Screening crystals of space group C2 that contain oxygen by band gap

Which of 13 crystals of space group C2 that contain oxygen has a band gap of 4.097 eV, within 0.100 eV? We calculate the band gap for one candidate at a time, using PBE in CP2K 2026.2.

We start from values found in earlier calculations. The following table gives the formation energy for each candidate.

```
candidate	formation energy (eV/atom)
KCrP2O7	-2.18
ScAlSi2O7	-2.94
ZrHfO4	-3.29
YScTa2O8	-3.24
Ge2CO6	-1.24
Zr2HfO6	-3.23
YAlSi2O7	-2.99
Zr3Hf3Ge2O16	-3.02
Li4ZrPbO6	-2.07
Y2TaNbO8	-3.24
SiGeSn2O8	-1.61
Li4YVO6	-2.44
Li2HfWO6	-2.62
```

For crystals of space group C2 that contain oxygen, earlier results suggest a pattern. Where the formation energy is higher, the band gap is mostly smaller. We let this guide the search.

We begin with KCrP2O7. Its band gap comes out as 1.968 eV. The result falls short of the target. So we look for a lower formation energy and take ZrHfO4, with -3.29 eV/atom. Its result is 4.644 eV. A linear estimate from the last two results points to a formation energy of about -3.06 eV/atom. Among the remaining crystals, Zr3Hf3Ge2O16 is closest at -3.02 eV/atom, and it yields 4.151 eV. This crystal meets the target of 4.097 eV. The search took three runs.